Here the target is a density of states near the Fermi level of 0.42 states/eV per atom for CrCoNi2B4 (Pm), within 0.01 states/eV per atom, and the quantity we vary is the biaxial strain in the (001) plane. Calculations are done with r2SCAN in VASP. The structures used here were not relaxed with the same method: they had been relaxed with PBE beforehand. Keep in mind that calculations are available only at -1.5, -0.75, 0, +0.75 and +1.5 %, so the answer has to be one of these settings.

At -0.75 %, the first calculation yields 0.50 states/eV per atom. Too high. To learn which direction helps, we make a second run at 0 % and obtain 0.48 states/eV per atom. Drawing a straight line through the last two results, we expect the target at about +2.25 %. The nearest setting we can use is +1.5 %, and it gives 0.42 states/eV per atom. The result lies within the tolerance, and we are done.